### Tuning Zn2SeS (R3m) to a target minimum direct gap by way of the strain along [0001] under uniaxial stress

Target: a minimum direct gap of 1.449 eV for Zn2SeS (R3m), within 0.006 eV, to be reached by adjusting the strain along [0001] under uniaxial stress. Runs use PBEsol in ABINIT. Runs are possible only at -0.8, 0, +0.8 and +1.6 %.

Run one is at 0 % and gives 1.412 eV. This falls short, and the right direction is not yet known. A second run at +0.8 % gives 1.371 eV. Drawing a straight line through the last two results puts the target near -0.72 %. Next run at -0.8 %, the nearest available, gives 1.448 eV. Target reached within the tolerance after three runs, so no further runs are needed.